**Crystals that contain phosphorus screened by band gap**

This search goes through 12 crystals that contain phosphorus to find a band gap of 1.427 eV, within 0.060 eV. One candidate is calculated at a time, using G0W0@PBE in VASP 6.6.1. Relaxation of the structures was done earlier, using LDA. The known mean atomic masses of the candidates are listed below.

<table>
<tr><th>candidate</th><th>structure</th><th>mean atomic mass (u)</th></tr>
<tr><td>GaP</td><td>wurtzite</td><td>50.3</td></tr>
<tr><td>Ga3As2P</td><td>I-4m2</td><td>65.0</td></tr>
<tr><td>GaAlP2</td><td>P3m1</td><td>39.7</td></tr>
<tr><td>ScGa2PO7</td><td>Cm</td><td>29.8</td></tr>
<tr><td>Al3As2P</td><td>I-4m2</td><td>43.6</td></tr>
<tr><td>InP</td><td>wurtzite</td><td>72.9</td></tr>
<tr><td>Al2AsP</td><td>Pmn2_1</td><td>40.0</td></tr>
<tr><td>Al2AsP</td><td>R3m</td><td>40.0</td></tr>
<tr><td>Al2InP3</td><td>I-4m2</td><td>43.6</td></tr>
<tr><td>Ga4AsP3</td><td>Amm2</td><td>55.8</td></tr>
<tr><td>AlP</td><td>wurtzite</td><td>29.0</td></tr>
<tr><td>In4AsP3</td><td>Pmm2</td><td>78.4</td></tr>
</table>

For crystals that contain phosphorus, earlier results show that the band gap is mostly smaller where the mean atomic mass is higher. This helps in choosing which candidate to try. The first candidate is ScGa2PO7. Its band gap comes out as 6.452 eV. That is too high, so the next candidate has a higher mean atomic mass: InP, with 72.9 u. It gives 1.412 eV. The result meets the target value 1.427 eV. This crystal is the one sought, found after two runs.